Calculations with vdW-DF-C09 in SIESTA serve to establish the biaxial strain in the (001) plane at which NiPdTe4 (P2/m) attains a strain normal to the plane of −2.493 %, within 0.300 %. The available runs are restricted to the settings -3, -1.5, +1.5 and +3 %.

The initial run is made at −3 % and gives 2.617 %. It is known that a crystal that is stretched in a plane usually gets thinner across it. With the present value too high, the appropriate next setting is +1.5 %, and it gives −1.311 %. A linear estimate from the last two runs places the target near +2.9 %. The closest setting available, +3 %, yields −2.532 %. The result agrees with the target of −2.493 % within the tolerance, so no further run is needed.